We have 8 sheets that contain molybdenum. We want one whose effective hole mass is 0.46 mₑ, give or take 0.03 mₑ. The effective hole mass comes from PBE+D3(BJ) calculations in GPAW, one crystal after another. Here is the band gap for each candidate, taken from earlier calculations.

```
candidate          form  band gap (eV)
Mo2TeSe2S      2 layers            1.2
WMoSe3S    single layer            1.5
W3MoS8     single layer            1.8
W2MoSe2S4  single layer            1.7
MoSe2          3 layers            0.9
Mo2Se3S    single layer            1.6
WMoS4      single layer            1.8
Mo4Se5S3       2 layers            1.1
```

Earlier results for sheets that contain molybdenum show that a larger band gap mostly goes with a smaller effective hole mass. This guides the choice.

The first candidate is W2MoSe2S4. Its effective hole mass comes out at 0.52 mₑ.

Too high. We move to a larger band gap and pick W3MoS8, whose band gap is 1.8 eV. This gives 0.46 mₑ.

The result is within the tolerance of the target. We have found the crystal.